# Strain along [001] under uniaxial stress at which AlCo (CsCl type) attains the wanted volume per atom

At which strain along [001] under uniaxial stress does the volume per atom of AlCo (CsCl type) come to 11.66 Å³, within 0.01 Å³? This is answered by SevenNet-l3i5 calculations carried out in SevenNet. Runs are restricted to -2, -1, 0, +1 and +2 %, and no other settings can be used.

The first run, at -2 %, gives 11.56 Å³. It is known that stretching a crystal usually gives it more volume. With the current value too low, 0 % was therefore chosen next, and 11.63 Å³ was obtained. Linear estimation from the last two runs gives about +0.9 %. The run is made at +1 %, the closest available, with the result 11.66 Å³. This result lies within the tolerance of the target value, so no further runs were made.